## Target minimum direct gap among crystals of two elements

Among 12 crystals of two elements, one with a minimum direct gap of 2.66 eV, within 0.20 eV, was sought. Each candidate was calculated in turn with HLE16 in VASP 6.6.1. Before these calculations, the structures had been relaxed with r2SCAN.

Known values of the mean atomic mass for the candidates were as follows:

```
candidate	structure	mean atomic mass (u)
Si4Sn	C2/m	46.2
SnS2	Fd-3m	60.9
SiGe	zinc blende	50.4
Ta2S5	C2/c	74.6
ZnSe	zinc blende	72.2
CdS	wurtzite	72.2
BaSe3	P-42_1m	93.6
BeS	zinc blende	20.5
SiGe	P-6m2	50.4
Ta2Se5	C2/c	108.1
Ta2O5	C2/c	63.1
BeSe	zinc blende	44.0
```

Earlier results for crystals of two elements showed that those with a higher mean atomic mass mostly had a smaller minimum direct gap. This guided the choice of candidates.

First, Ta2O5 was calculated: 3.09 eV.

The value was above the target. A higher mean atomic mass was needed, and ZnSe, at 72.2 u, gave 2.62 eV.

ZnSe met the target of 2.66 eV with 2.62 eV, after two runs.